**AlGa3P2N2 (Cmm2): biaxial strain in the (001) plane required for a given density**

Task: find the biaxial strain in the (001) plane at which the density of AlGa3P2N2 (Cmm2) reaches 4.34 g/cm³, within 0.01 g/cm³. Calculations use PBEsol+D3(BJ) in SIESTA. Only 0, +1.2, +2.4 and +3.6 % are available as settings for the runs.

Starting at 0 %, the result is 4.47 g/cm³. Status: the value is too high. It is known that stretching a crystal usually lowers its density. Setting +1.2 % lies on the side this indicates, and its result is 4.43 g/cm³. The last two runs, joined by a straight line, point to roughly +3.9 %. Run at +3.6 %: 4.35 g/cm³. This is within tolerance of the target, and the search ends.